For CaSi2 (R-3m), which strain along [11-20] under uniaxial stress gives a transverse strain of 0.465 %, within 0.050 %? I find out by running PET-OMat-S calculations in UPET. Keep in mind that the calculations cover just -2.4, -1.2, +1.2 and +2.4 %. Values in between were not computed.

I begin with −1.2 %, which yields 0.246 %.
The value so far is too low. Since a crystal that is stretched in one direction usually shrinks across it, I know which side to search on, and I try −2.4 % next. It gives 0.491 %.
The result lies within the tolerance, so I am done after two runs.